**Among crystals that contain titanium, one crystal with the wanted volume per atom**

The aim is to find, among 11 crystals that contain titanium, one with a volume per atom of 9.8 Å³ within 0.2 Å³. Candidates are calculated one at a time with TPSS in VASP.

Known values of the mean atomic mass for the candidates are as follows.

```
candidate                  mean atomic mass (u)
TiMoN (P3m1)                              52.61
TiO (C2/m)                                31.93
HfTiSn2O6 (Fm-3m)                         55.98
TiVIrMo (F-43m)                           96.74
SrTiO3 (cubic perovskite)                 36.70
Ti6O (P-31m)                              43.31
Ti2Nb2CN3 (Cmmm)                          41.95
Y4HfTi2SnO14 (C2/m)                       44.21
TiAl2W (Pmmm)                             71.42
TiNi (CsCl type)                          53.28
TiN (WC type)                             30.94
```

Earlier results for crystals that contain titanium show that those with a higher mean atomic mass mostly have a larger volume per atom. This guides the choice of candidates. The calculation for TiMoN, the first candidate, gives a volume per atom of 12.2 Å³. The value lies above the target. The next candidate has a lower mean atomic mass: TiN, at 30.94 u, which gives 9.8 Å³. This crystal is the one sought, and the search ends here.